Looking for the number of layers that gives WSeS (P-3m1) a minimum direct gap of 1.811 eV (within 0.004 eV). Using PBE+D3(BJ) in the unnamed code. We can compute at 1, 2, 3 and 5 layers and at no other settings.

Initial setting 5 layers. Got 1.723 eV. The first run used the setting at one end of the range. Its value was too low. Only settings on one side are left, so 2 layers is next. It gives 1.747 eV. Good direction. Not enough. Tried 1 layer: 1.813 eV. This meets the target of 1.811 eV. Done after three runs.